## Screening sheets that contain sulfur for a target electron affinity

The task is to find, among 12 sheets that contain sulfur, a crystal with an electron affinity of 3.9 eV, within 0.1 eV. Candidates are calculated one at a time with PBE+D3(BJ) in VASP. Values of band gap for all candidates are available from previous calculations:

| candidate | form | band gap (eV) |
|---|---|---|
| MgAl2S4 | 2 layers | 2.1 |
| Hf2TiS6 | single layer | 0.6 |
| Au2WS4 | single layer | 1.1 |
| Pt5Se8S2 | 2 layers | 0.3 |
| ZrTi2SnS8 | single layer | 0.4 |
| SnS | single layer | 1.1 |
| TaNbWS6 | single layer | 0.1 |
| Hf3Se5S | 2 layers | 0.5 |
| Ga3SeS2 | 2 layers | 1.8 |
| Bi2S3 | parallel, S over a deeper S | 0.7 |
| TiWMoS6 | single layer | 0.3 |
| InS | parallel, S over In | 1.4 |

As a guide, earlier data on sheets that contain sulfur show that the electron affinity is mostly smaller for those whose band gap is larger. Candidate 1 is ZrTi2SnS8, and the result is 5.8 eV. With the result too high, the search turns to a larger band gap. Ga3SeS2, with 1.8 eV, gives 3.9 eV. This matches the target within the tolerance, so this crystal is the one sought.